Question: which strain along [001] under uniaxial stress gives CoNiRu2Si8 (Cm) a volume per atom of 13.43 Å³, to within 0.01 Å³? Runs with VASP at the r2SCAN level settle it. Runs are available only at -3, -2, -1 and 0 %.

The first run, at −1 %, gives 13.50 Å³. The value so far is too high. Since stretching a crystal usually gives it more volume, the next setting is −3 %, which gives 13.43 Å³. That matches 13.43 Å³ within tolerance, so the search stops here, after two runs.